### Finding a crystal with a set electron affinity among single layers

To find which of 11 single layers reaches an electron affinity of 3.103 eV within 0.100 eV, we ran LDA calculations in Quantum ESPRESSO, one candidate at a time. The crystal structures had been relaxed with PBE before these calculations. Each candidate's band gap had been calculated earlier. These values are given below.

```
candidate  band gap (eV)
WMoTe4               1.1
ZnSnO2               2.4
WMoS4                1.7
GeSnSe4              0.2
InS                  1.5
Hf3TeSe5             0.4
SnPbO2               2.4
AlSe                 1.9
SnI2                 1.9
CaSnO2               1.9
GeTe                 0.9
```

Earlier results had shown that, for single layers, the band gap and electron affinity mostly move in opposite directions, a larger band gap going with a smaller electron affinity. This informed the choice.

First calculated was WMoTe4, with an electron affinity of 3.963 eV. The value was above the target. We moved to a larger band gap and took WMoS4 (1.7 eV), which gave 4.381 eV. The result of WMoS4 moved away from the target despite its band gap, so the rule of thumb did not hold here. We continued. Since the result was too high, we chose ZnSnO2, with a larger band gap (2.4 eV). Its result was 3.055 eV. This crystal met 3.103 eV, which ended the search after three runs.